The task is to identify which of 9 crystals that contain selenium has a minimum direct gap of 2.2 eV, within 0.1 eV. The minimum direct gap is calculated for one candidate at a time with revPBE+D3 in SIESTA 5.4.2. The following table summarises the formation energy of the candidates, taken from earlier calculations.

```
candidate          formation energy (eV/atom)
MgCd2Te2Se (P3m1)                     -0.5925
Zn3TeSeS (P3m1)                       -0.6040
Bi2Sb2Se3S3 (R3m)                     -0.3927
Zn6Te2SeS3 (P31m)                     -0.6628
GaSe (P-6m2)                          -0.6504
Mg6Te2SeS3 (P31m)                     -1.2829
Mg3Cd4HgSe8 (Pm)                      -0.8078
MgZn2Te2Se (P3m1)                     -0.5585
Cd3SeS2 (Imm2)                        -0.6973
```

Previous results for crystals that contain selenium suggest that a higher formation energy is mostly accompanied by a smaller minimum direct gap. The next candidate is chosen on this basis.

The initial candidate is Mg3Cd4HgSe8, which gives 1.2 eV.

With the result too low, a candidate with a lower formation energy is selected, namely Mg6Te2SeS3 at -1.2829 eV/atom. It yields 2.3 eV.

This is the crystal in question, and no further candidates are examined.